Finding the biaxial strain in the (111) plane that gives SrO (rock salt) a target lattice thermal conductivity at 300 K

I searched for the biaxial strain in the (111) plane at which the lattice thermal conductivity at 300 K of SrO (rock salt) comes to 12.47 W/(m K), with a tolerance of 0.20 W/(m K), running PBEsol in VASP 6.6.1. Runs are only possible at -1, -0.5, 0, +0.5 and +1 %, so I'll stick to those.

I started at -0.5 % and got 13.21 W/(m K). The value is above the target, and with a single point I can't tell the direction, so I tried -1 % next, which gives 14.21 W/(m K).

The straight line through the last two results hits the target around -0.13 %. The closest setting is 0 %, and that gives 12.38 W/(m K). That falls inside the tolerance, and the search took three runs in total.